# Share of Si replaced by Pb required for a target gap between filled and empty levels in Si3N4 (P6_3/m)

We want to find the share of Si replaced by Pb that brings the gap between filled and empty levels of Si3N4 (P6_3/m) to 1.6 eV, within 0.1 eV. The gap between filled and empty levels is calculated with PBEsol, using the unnamed code. Only the settings 0, 4.17, 8.33 and 16.67 % can be used for the calculations.

We start at 8.33 %, which gives 2.5 eV. The result is too high. To see which way to move, a second run is made at 0 %, giving 4.2 eV.

A linear estimate from the last two runs puts the target at about 12.7 %. We run the nearest available setting, 16.67 %, and get 1.6 eV. With this result inside the tolerance, the search for 1.6 eV is complete after three runs.

A complete record of the runs, kept in the order in which they were made, is given below.

| share replaced (%) | gap between filled and empty levels (eV) |
|---|---|
| 8.33 | 2.5 |
| 0 | 4.2 |
| 16.67 | 1.6 |